**Screening crystals that contain sodium for a target minimum direct gap**

Which of 11 crystals that contain sodium reaches a minimum direct gap of 4.1 eV within 0.1 eV? We answer this by calculating each candidate in turn with PBE0@PBE in GPAW 26.7.0. The crystal structures stem from an earlier PBEsol relaxation.

We start from the mean atomic mass, which the table gives for each candidate.

```json
[
  {"candidate": "NaRhO2", "structure": "R-3m", "mean atomic mass (u)": 39.47},
  {"candidate": "Na4SnO4", "structure": "P-1", "mean atomic mass (u)": 30.52},
  {"candidate": "Na2HCl", "structure": "R-3m", "mean atomic mass (u)": 20.61},
  {"candidate": "NaIO4", "structure": "I4_1/a", "mean atomic mass (u)": 35.65},
  {"candidate": "RbNaF2", "structure": "R-3m", "mean atomic mass (u)": 36.61},
  {"candidate": "NaClF2", "structure": "R-3m", "mean atomic mass (u)": 24.11},
  {"candidate": "NaAgCl2", "structure": "P4/mmm", "mean atomic mass (u)": 50.44},
  {"candidate": "Na2PtCl6", "structure": "Fm-3m", "mean atomic mass (u)": 50.42},
  {"candidate": "Na2CdSe2", "structure": "Ibam", "mean atomic mass (u)": 63.27},
  {"candidate": "NaLiO", "structure": "P4/nmm", "mean atomic mass (u)": 15.31},
  {"candidate": "Na3PS4", "structure": "I-43m", "mean atomic mass (u)": 28.52}
]
```

Earlier results for crystals that contain sodium show that those with a higher mean atomic mass mostly have a smaller minimum direct gap. This guides the choice of candidates.

Na4SnO4 comes first and gives 4.5 eV. The result exceeds the target. We therefore pick NaIO4, whose mean atomic mass is higher at 35.65 u, and obtain 4.7 eV. Contrary to the rule of thumb, NaIO4 takes the value further from the target. The mean atomic mass alone does not decide the outcome, and we continue. Since the value lies above the target, we choose a higher mean atomic mass and calculate NaRhO2 (39.47 u), which gives 4.0 eV. That matches the target of 4.1 eV, and the search stops after three runs.